For AlGe2SbTe5 (P3m1), the question is which pressure gives a lattice parameter c of 16.62 Å within 0.01 Å. Each run is a rev-vdW-DF2 calculation in VASP. The entries for this crystal cover 0, 0.5, 1 and 1.5 GPa and no other settings.

A first calculation at 0 GPa yields 16.90 Å. So far the value is too high. It is known that pressure usually shortens the lattice parameters. Accordingly 0.5 GPa is tried next and yields 16.79 Å. The last two results, joined by a straight line, point to about 1.27 GPa. At 1.5 GPa, the nearest setting, the result is 16.62 Å. This satisfies the tolerance. No more settings are tried.

The table that follows lists each run described above, in order.

| pressure (GPa) | c (Å) |
|---|---|
| 0 | 16.90 |
| 0.5 | 16.79 |
| 1.5 | 16.62 |